Which pressure gives NiSi2 (fluorite) a density of 5.12 g/cm³, within 0.02 g/cm³? Runs with PBE in SIESTA 5.4.2 settle this. Calculations can only be run at the following settings: 0, 4, 8, 12 and 16 GPa.

The first run, at 0 GPa, gives 4.67 g/cm³.

At present the value is too low. It is known that pressure raises the density, so the search moves to 4 GPa. This gives 4.80 g/cm³.

Linearly, the target would lie at about 13.8 GPa. The closest setting available is 12 GPa. It gives 5.03 g/cm³.

A straight line through the last two runs reaches the target at about 15.1 GPa. The nearest available setting is 16 GPa, which gives 5.13 g/cm³.

That is close enough to the target, so we stop here.

The runs described above are collected in the following table, in the order they were performed.

```json
[
  {"pressure (GPa)": 0, "density (g/cm³)": 4.67},
  {"pressure (GPa)": 4, "density (g/cm³)": 4.80},
  {"pressure (GPa)": 12, "density (g/cm³)": 5.03},
  {"pressure (GPa)": 16, "density (g/cm³)": 5.13}
]
```